### Matching a wanted density within crystals of space group Imm2

Among 9 crystals of space group Imm2, we are looking for a density of 5.36 g/cm³, within 0.04 g/cm³, calculating one candidate after another with SevenNet-0 in SevenNet 0.13.0. The table gives the known mean atomic mass of each candidate.

| candidate | mean atomic mass (u) |
|---|---|
| Sc2Al2InN5 | 33 |
| Mg2Zn3O5 | 32 |
| BaZrAl2O6 | 38 |
| SrZrAl2O6 | 33 |
| ZrHfTiN3 | 60 |
| GaIn4Sb5 | 114 |
| CaZrAl2O6 | 28 |
| Mg2Cd2SiSnO8 | 39 |
| Nb2VSnO8 | 40 |

Among crystals of space group Imm2, a higher mean atomic mass has mostly gone with a higher density in earlier results, so that is our guide here. The first candidate is ZrHfTiN3, and it gives 8.81 g/cm³. To bring the value down to the target, we chose a crystal with a lower mean atomic mass, namely CaZrAl2O6 at 28 u. The result is 4.57 g/cm³. Too low. Going to a higher mean atomic mass, we tried Nb2VSnO8 (40 u) and got 5.47 g/cm³. Going by a linear estimate from the last two results, the target lies at a mean atomic mass of about 39 u. The best match left is Mg2Cd2SiSnO8 at 39 u, giving 5.37 g/cm³. With that, we have found the crystal we wanted, and no further candidates need checking.